# Screening of films that contain arsenic by electron affinity

From a set of 15 films that contain arsenic, a crystal with an electron affinity of 3.943 eV, allowing a deviation of 0.040 eV, is to be found. Each candidate is calculated individually in VASP 6.6.1 at the LDA level. Prior to these calculations, all structures were relaxed with PBEsol. The band gap of each candidate, known from earlier calculations, is listed below.

```
candidate         crystal structure                     film  band gap (eV)
NaAsF6(001)                   Fm-3m                    4.0 Å          5.277
Al5As4P(100)                   Imm2                    4.0 Å          1.927
CdGeAs2(110)                  I-42d                    6.3 Å          0.311
AlInSbAs(11-20)                 R3m                    4.3 Å          1.472
BaCdAsF(100)                 P4/nmm                   13.1 Å          0.897
AlGaInAs3(11-20)               P3m1                   10.3 Å          0.750
Na3AsS4(001)                  I-43m                   17.5 Å          1.487
Ga3AsP2(100)                  I-4m2                    3.9 Å          1.623
InAs(110)                         –  13 Å, As at the surface          0.476
GaInSbAs(11-20)                 R3m                    4.3 Å          1.135
GaIn2As3(100)                 I-4m2                    6.3 Å          0.186
AlInBAs3(100)                  Imm2                    3.8 Å          0.556
AsP(11-20)                      R3m                    9.1 Å          0.149
Al2AsP(11-20)                   R3m                   11.8 Å          1.004
Mg2AsI(11-20)                  P3m1                    4.1 Å          1.198
```

Candidates are selected using a trend found in earlier results for films that contain arsenic: those with a larger band gap mostly have a smaller electron affinity.

1. A first calculation is made for GaIn2As3(100), yielding 4.875 eV.
2. The last result exceeds the target. A candidate with a larger band gap is therefore calculated: Al5As4P(100) (1.927 eV), which yields 3.964 eV.

This crystal is therefore accepted as the one looked for, and the search is concluded.